Among 9 crystals that contain tantalum, which has a volume per atom of 25.69 Å³? We accept a deviation of 0.50 Å³. The volume per atom comes from PBE calculations in VASP, one candidate at a time. As a guide, here is the known mean atomic mass of every candidate.

| candidate | mean atomic mass (u) |
|---|---|
| TaHg2P3 (P6/mmm) | 112.51 |
| HfTa2N4 (P-3m1) | 85.20 |
| TaH3Br2 (R-3m) | 57.30 |
| TaAuSb4 (F-43m) | 144.16 |
| Ta2Ga (I4/mmm) | 143.87 |
| TaAlO3 (P1) | 51.19 |
| TiTa2Si3 (P4/mmm) | 82.34 |
| TaTl (CsCl type) | 192.66 |
| TaSi (P6_3/mmc) | 104.52 |

Earlier results on crystals that contain tantalum show mean atomic mass and volume per atom rising together in most cases. So a higher mean atomic mass points to a larger volume per atom. TaSi is tried first. Its volume per atom is 20.96 Å³. That is too low. So we take a crystal with a higher mean atomic mass: TaAuSb4, at 144.16 u. It gives 25.49 Å³. This crystal fits. No further candidate is needed.